BaSnO3 (cubic perovskite): adjusting biaxial strain in the (111) plane to reach a chosen mean nearest-neighbour distance

This search fixes the biaxial strain in the (111) plane for which BaSnO3 (cubic perovskite) reaches a mean nearest-neighbour distance of 2.2555 Å, give or take 0.0020 Å. Calculations: rigid-ion Morse, LAMMPS. The only settings we can calculate are -1.5, 0, +1.5 and +3 %.

At 0 % the calculation returns 2.2335 Å.
So far the value is too low, and stretching a crystal usually moves its atoms apart. This points to +1.5 % as the next setting. It gives 2.2445 Å.
Drawing a straight line through the last two points puts the target near +3.0 %. At +3 %, the nearest option, we obtain 2.2562 Å.
The result falls within the tolerance, and the search ends.